### Hf2TiO6 (P-3m1): pressure required for a given density

For Hf2TiO6 (P-3m1), which pressure gives a density of 9.476 g/cm³ within 0.030 g/cm³? Calculations with PBEsol in VASP 6.6.1 decide. Runs can be made only at 0, 5, 10, 15 and 20 GPa.

Run 1 (0 GPa): 9.165 g/cm³.
It is known that pressure raises the density. With the value too low, the search moves to 10 GPa, which gives 9.488 g/cm³.
9.488 g/cm³ at 10 GPa is within the tolerance. Search finished after two runs.
Exact value 9.476 g/cm³: at about 9.63 GPa, by interpolation between runs.